The aim is to find, among 8 crystals of three elements, a crystal whose Young's modulus comes to 217 GPa within 9 GPa. The Young's modulus of one candidate at a time is calculated with WC in Quantum ESPRESSO. For each candidate, the formation energy is already available from earlier calculations and is collected in the table that follows.

```
candidate         structure  formation energy (eV/atom)
VFeSb          half-Heusler                     -0.2377
TaFeSb         half-Heusler                     -0.3294
NbFeSb         half-Heusler                     -0.3857
ZrFe2Sn             Heusler                     -0.2746
TiGeO3     cubic perovskite                     -2.0721
NaLiCl2              P4/mmm                     -1.8246
Hg3PbTe4              P-43m                     -0.0672
SrTiO3     cubic perovskite                     -3.2668
```

Among crystals of three elements, earlier results indicate that a higher formation energy mostly goes with a lower Young's modulus, so the search was steered by the formation energy of each candidate.

The search starts with TiGeO3, whose Young's modulus comes out at 231 GPa.

Being above the target, this calls for a higher formation energy. The next candidate is therefore NbFeSb, whose formation energy of -0.3857 eV/atom leads to 223 GPa.

That result matches the target of 217 GPa, so this crystal is the one that was sought.